This search aimed to find, among 12 crystals that contain indium, one whose formation energy came within 0.06 eV/atom of -1.46 eV/atom. Each candidate was calculated in turn with PBEsol using VASP. The mean nearest-neighbour distance of each candidate was already known from earlier calculations and is listed below.

```
candidate,mean nearest-neighbour distance (Å)
GaInBAs3 (Imm2),2.3336
GaIn4N5 (I-4),2.0540
TiInO3 (R3c),1.9992
InTlSb2 (P4/mmm),3.1350
YSc2InN4 (P1),2.2510
In4Te2SeS (Cm),2.7748
ScAlGaInS6 (Cm),2.3701
ZnIn4NiO8 (F-43m),2.0531
InNi2Sb (P4/mmm),2.7332
GaIn4Sb2As3 (Cm),2.6124
YInMoSnS8 (I-4m2),2.3586
AlIn2FeO6 (C2/m),1.9357
```

Among crystals that contain indium, earlier results had shown that a larger mean nearest-neighbour distance was mostly accompanied by a higher formation energy. I used this to choose the next candidate.

The search began with GaInBAs3, which gave 0.05 eV/atom. This was too high, so a crystal with a smaller mean nearest-neighbour distance was tried next: AlIn2FeO6, with a mean nearest-neighbour distance of 1.9357 Å. It gave -1.55 eV/atom. A linear estimate from the last two results put the target near a mean nearest-neighbour distance of 1.9581 Å. The closest remaining candidate was TiInO3 (1.9992 Å), which gave -2.26 eV/atom. The calculation for TiInO3 did not follow the rule of thumb and led away from the target, so the mean nearest-neighbour distance was not the only factor. Further candidates were then tried. To bring the value up, the search moved to a larger mean nearest-neighbour distance: YSc2InN4, with 2.2510 Å, gave -1.43 eV/atom. This crystal met the target within the tolerance, which concluded the search after four runs.